We seek the biaxial strain in the (110) plane for which the density of YSc4N5 (I4/m) equals 4.69 g/cm³ within 0.01 g/cm³. The calculations are done with PET-MAD-S 1.6 using UPET 0.3.1. Calculations could be carried out at -2, -1, 0, +1 and +2 % and at no other settings.

We begin at +1 %. The result is 4.62 g/cm³. The result so far is too low. It is known that stretching a crystal usually lowers its density. The next run therefore uses -1 %. It gives 4.77 g/cm³. The last two runs suggest, on a straight line, a setting of about +0.1 %. The closest available choice is 0 %, which gives 4.69 g/cm³. The result is within the tolerance. No further runs are needed.